Which of the 11 crystals of three elements has an effective electron mass of 0.188 mₑ? A result within 0.020 mₑ is accepted, and the effective electron mass is obtained for each candidate separately from LDA calculations in GPAW 26.7.0. The geometries were taken from an earlier relaxation carried out with PBE. The minimum direct gap of each candidate is known from earlier calculations and is listed in the table below.

| candidate | structure | minimum direct gap (eV) |
|---|---|---|
| ZrGeO4 | Cmmm | 1.1 |
| Ga3InN4 | Cm | 0.9 |
| CsCaF3 | cubic perovskite | 6.6 |
| VCoSi | half-Heusler | 1.0 |
| Li6BrF5 | P2/m | 2.8 |
| RbAu3O2 | P-3m1 | 1.8 |
| LiCuH2 | I-42d | 2.5 |
| InBN2 | P3m1 | 0.8 |
| MgSnP2 | I-42d | 1.0 |
| MgZn5O6 | P31m | 1.1 |
| KSbS2 | R-3m | 1.3 |

For crystals of three elements, earlier results indicate that the effective electron mass is mostly larger where the minimum direct gap is larger. This trend is used in choosing the next candidate.

The first candidate is CsCaF3, and its effective electron mass is found to be 0.447 mₑ. This is too high, so a crystal with a smaller minimum direct gap is taken next: LiCuH2, whose minimum direct gap is 2.5 eV. It gives 0.611 mₑ. The result for LiCuH2 has moved away from the target, contrary to the rule of thumb, so the minimum direct gap is evidently not all that matters. The search is nevertheless continued. Since the result exceeds the target, the next candidate should have a smaller minimum direct gap. InBN2 is chosen (0.8 eV), and 0.172 mₑ is obtained. This crystal meets the target within the tolerance, and no further candidates are examined after three runs.